## Adjusting the mean nearest-neighbour distance of MgZnO2 (P3m1) by varying the thickness of a film with (11-20) faces

In this example we ask at which thickness of a film with (11-20) faces the mean nearest-neighbour distance of MgZnO2 (P3m1) reaches 1.926 Å, within 0.001 Å. We answer the question with calculations using PBEsol in the unnamed plane-wave code. The calculations can be carried out only at the following settings: 4.9, 6.5, 8.2 and 9.8 Å.

To begin with, we try 6.5 Å, and the result is 1.905 Å. So far the result is too low. To find out which direction raises it, we try 8.2 Å and obtain 1.921 Å. The last step went in the right direction but not far enough, so we go further, to 9.8 Å. This gives 1.926 Å. The value agrees with the target of 1.926 Å within the tolerance, which concludes the search after three runs.